# Solution: choosing one of the crystals of space group P4mm by its mean nearest-neighbour distance

I search 16 crystals of space group P4mm for a mean nearest-neighbour distance of 2.5317 Å, allowing 0.0400 Å. One candidate at a time, I compute the mean nearest-neighbour distance with LDA in GPAW. Known in advance is the mean atomic mass of each candidate, as follows.

```
candidate    mean atomic mass (u)
ZnAlIn                       69.1
NaLiAg2Se2                   67.3
LiNbO3                       29.6
Zr2InAg                     101.3
Sr2TiSnO6                    43.8
Ti2TaAl10W3                  68.6
ZrRu2MoN2                    69.6
SrTiO3                       36.7
ZrSnPb2O6                    72.0
GeSnO2                       55.8
Al3NiRhRu                    57.3
CoNiSiGe                     54.6
Zr3Ag3Sn2                   104.3
LiSbO2                       40.2
NaLiCu2Se2                   52.5
AlSbO3                       39.3
```

Earlier results for crystals of space group P4mm show that those with a higher mean atomic mass mostly have a larger mean nearest-neighbour distance. I use this to choose the next candidate.

I start with CoNiSiGe, whose mean nearest-neighbour distance comes out as 2.3297 Å. To bring the value up I need a higher mean atomic mass, so I calculate NaLiAg2Se2 (67.3 u) and find 2.7313 Å. The straight line through the last two results crosses the target at a mean atomic mass of about 61.0 u. I therefore calculate Al3NiRhRu (57.3 u), which gives 2.5103 Å. This is the crystal I was looking for, found after three runs.